**Finding a crystal with a chosen lattice parameter c among crystals of space group P-62m that contain ruthenium**

Which of 10 crystals of space group P-62m that contain ruthenium has a lattice parameter c of 4.3525 Å, within 0.0200 Å? We calculate the lattice parameter c one candidate at a time with PBEsol in GPAW 26.7.0. Each candidate's mean atomic mass, already known, appears in the table below.

| candidate | mean atomic mass (u) |
|---|---|
| PtRu2 | 132.4 |
| YRuB | 66.9 |
| Ru2Si | 76.7 |
| ScRuP | 59.0 |
| ZrRuP | 74.4 |
| TiRuP | 60.0 |
| ZrRuSi | 73.5 |
| HfRuP | 103.5 |
| LuRuB | 95.6 |
| ScRuGe | 72.9 |

For crystals of space group P-62m that contain ruthenium, earlier results indicate that the lattice parameter c is mostly larger where the mean atomic mass is higher, and the search made use of this.

We begin with ZrRuSi, which gives 3.6684 Å. This is too low, so a crystal with a higher mean atomic mass comes next: PtRu2, whose mean atomic mass is 132.4 u. It gives 4.3389 Å. This crystal therefore meets the target of 4.3525 Å, which completes the search after two runs.